# Adjusting biaxial strain in the (001) plane to reach a set density in Zr2HfTiO8 (I-4)

This search looked for the biaxial strain in the (001) plane that brought the density of Zr2HfTiO8 (I-4) to 6.66 g/cm³, with a tolerance of 0.01 g/cm³, using r2SCAN in VASP 6.6.1. The workflow allowed runs at 0, +1, +2 and +3 % and at no other settings.

At 0 %, the first run gave 6.76 g/cm³. The run left the value too high. As stretching a crystal usually lowers its density, the setting was moved to +2 %, and the result was 6.57 g/cm³. From the last two runs, a linear estimate placed the target near +1.1 %. The nearest available setting, +1 %, gave 6.67 g/cm³. With the result within the tolerance around the target of 6.66 g/cm³, the search was complete after three runs.